# Search for a target density in a set of crystals that contain tin

Among 16 crystals that contain tin, a crystal with a density of 2.64 g/cm³, within 0.30 g/cm³, is sought. The candidates are calculated individually with PBEsol in VASP. Each candidate is listed below together with its known mean atomic mass.

```
candidate                  mean atomic mass (u)
SnSiO4 (P-6m2)                               35
LaTaSn2O6 (Fm-3m)                            65
SrCaSn (Pnma)                                82
Cd2CuAg3Sn2Se8 (C2)                          93
AgAu4Sn (P-6m2)                             169
SiGeSn2O8 (P2_1)                             39
LaSn4 (Cmcm)                                123
Si6SnC (Cm)                                  37
Si9Sn (I-4)                                  37
Cd5SnSe4S2 (P3m1)                            88
HfSnO3 (cubic perovskite)                    69
Cd2SnTeS2 (Imm2)                             89
Cd2SiSnAs4 (Fmm2)                            84
SnN (rock salt)                              66
Cd2GeSnP4 (Aem2)                             68
RuSnPb2O6 (I4/m)                             73
```

In earlier results for crystals that contain tin, the mean atomic mass and the density mostly rise together, so that a higher mean atomic mass tends to accompany a higher density. This informs the choice of candidate. For the first candidate, LaTaSn2O6, the density comes out as 6.92 g/cm³. The last value being too high, SnSiO4 follows, with a lower mean atomic mass of 35 u. It returns 2.60 g/cm³. With this result inside the tolerance, the crystal is identified and the search stops.